For Ru (hcp), the density of states near the Fermi level is to be brought to 1.416 states/eV per atom within 0.010 states/eV per atom by choosing the thickness of a film with (10-10) faces. Runs use AM05 in SIESTA 5.4.2. Relaxation of the structures was done first, with LDA. Calculations are limited to 4.6, 7, 9.3 and 11.6 Å.

The search begins at 7 Å, which gives 1.384 states/eV per atom. That is too low, and one run does not show which way to go. A second run at 9.3 Å gives 1.246 states/eV per atom. Further from the target than before. Reversing direction, the run at 4.6 Å gives 1.419 states/eV per atom. This is close enough, and the search ends.